The aim is to find the share of Hf replaced by Zr at which the lattice parameter c of HfWN2 (P-6) reaches 5.862 Å, within 0.002 Å. Calculations with r2SCAN in VASP 6.6.1 are used. Calculations are available only at 0, 33.3, 66.7 and 100 %.

The first run, at 0 %, gives 5.826 Å. With the value of the first run too low at the extreme setting, the search can proceed in one direction only. It continues with 66.7 %, giving 5.849 Å. The direction was right, the step too short. A run further on, at 100 %, gives 5.863 Å. The result meets the target of 5.862 Å within tolerance, so the search stops here, after three runs. An interpolation between runs gives about 97.6 % for exactly 5.862 Å.